# Screening crystals of space group P3m1 for a chosen mean nearest-neighbour distance

Which of 12 crystals of space group P3m1 has a mean nearest-neighbour distance of 3.02 Å, within 0.04 Å? We answer this one candidate at a time. Each calculation uses LDA in CP2K. The table below lists the known mean atomic mass of each candidate.

| candidate | mean atomic mass (u) |
|---|---|
| Al2GaBiAs2 | 80 |
| HgPbTeS | 142 |
| Ga3In3As2N4 | 63 |
| ZrCr2MoN4 | 43 |
| Al2InN3 | 35 |
| LaYS3 | 65 |
| GeBi3SbTe7 | 143 |
| InSn | 117 |
| InBSb2 | 92 |
| ZrPbAsN | 97 |
| AlGa2P3 | 43 |
| ScAlP2 | 33 |

Earlier results for crystals of space group P3m1 show a pattern. Those with a higher mean atomic mass mostly have a larger mean nearest-neighbour distance. This guides the choice.

The first calculation is for LaYS3. It yields 2.74 Å. This is too low. So a crystal with a higher mean atomic mass comes next. That is InBSb2, with a mean atomic mass of 92 u. It gives 2.41 Å. This result of InBSb2 runs against the guide. So the mean atomic mass is not the only thing that counts. We go on with the search. To raise the value, we pick a crystal with a higher mean atomic mass, GeBi3SbTe7 at 143 u. It gives 3.03 Å. This crystal fits. The search is complete after three runs.